Locating the strain along [001] under uniaxial stress at which GaInCu2Se4 (I-4) reaches a target mean nearest-neighbour distance

Calculations with PBEsol in VASP determine at which strain along [001] under uniaxial stress the mean nearest-neighbour distance of GaInCu2Se4 (I-4) comes to 2.4249 Å within 0.0007 Å. The available settings are limited to 0, +1.5, +3 and +4.5 %.

Our starting point is 0 %, with a result of 2.4226 Å. So far the result is too low. From physics, stretching a crystal usually moves its atoms apart. This points to +1.5 %, and the run gives 2.4263 Å. None of the available settings gives a result within the tolerance. The results for the neighbours 0 % and +1.5 % enclose the target of 2.4249 Å, and +1.5 % lies nearest with 2.4263 Å. Interpolating linearly between them gives roughly +0.9 % for the target.